The question here is which pressure sets the volume per atom of Al6CuIr (P-6m2) to 14.985 Å³, within 0.060 Å³, and we answer it with PBE calculations in Quantum ESPRESSO. The available settings are 0, 2.5, 5 and 10 GPa, and no others.

The search begins at 0 GPa, where the result is 15.633 Å³. The value so far is too high. Since pressure lowers the volume per atom, the next run moves to 2.5 GPa, which gives 15.305 Å³. From a linear estimate through the last two runs, the target lies at about 4.9 GPa. The closest setting we can use is 5 GPa, which gives 15.004 Å³. This is close enough to the target of 14.985 Å³, which ends the search after three runs.

The table below lists every run described above in the order in which it was made.

| pressure (GPa) | volume per atom (Å³) |
|---|---|
| 0 | 15.633 |
| 2.5 | 15.305 |
| 5 | 15.004 |